We search 11 crystals that contain germanium for an elastic constant C11 of 243 GPa within 5 GPa, running PBE in CP2K for one candidate after another. The formation energy of each candidate is known from earlier calculations:

```
candidate     structure  formation energy (eV/atom)
SiGe        zinc blende                      0.0456
GePb2C             P3m1                      1.0132
TiTaGe2            R-3m                     −0.2173
SiGe              P-3m1                      0.0462
Ge3C               P3m1                      0.5865
Ge3Pb             P-6m2                      0.1763
SiGe2Pb           P-4m2                      0.2125
HfNiGe     half-Heusler                     −0.7429
Ge2SeS           P4/mmm                     −0.2349
SiGe               P3m1                      0.0284
Hf2GeSn             R3m                      0.0768
```

In earlier results for crystals that contain germanium, the elastic constant C11 is mostly lower where the formation energy is higher. The search relies on this within these crystals.

1. For SiGe (zinc blende), the first candidate, the calculated elastic constant C11 is 130 GPa.
2. Too low. The next candidate, HfNiGe, has a lower formation energy of −0.7429 eV/atom and gives 246 GPa.

This crystal matches the target of 243 GPa, and the search ends after two runs.